For ZrTi2TaSi4 (Pmmm), the biaxial strain in the (100) plane is sought at which the density equals 6.53 g/cm³ within a tolerance of 0.02 g/cm³. The density is calculated with PBEsol using GPAW. Calculations are available only at -3.6, -2.4, -1.2 and 0 %.

Initially, a run is made at 0 %. It returns 6.50 g/cm³. Stretching a crystal usually lowers its density, as is known. As the value so far is too low, the search continues with -1.2 %, which produces 6.58 g/cm³. Between the neighbouring settings -1.2 % and 0 % the result passes through 6.53 g/cm³, but neither setting gives a value within the tolerance. The closest result, 6.50 g/cm³, belongs to 0 %. A linear estimate places the target at about -0.5 %.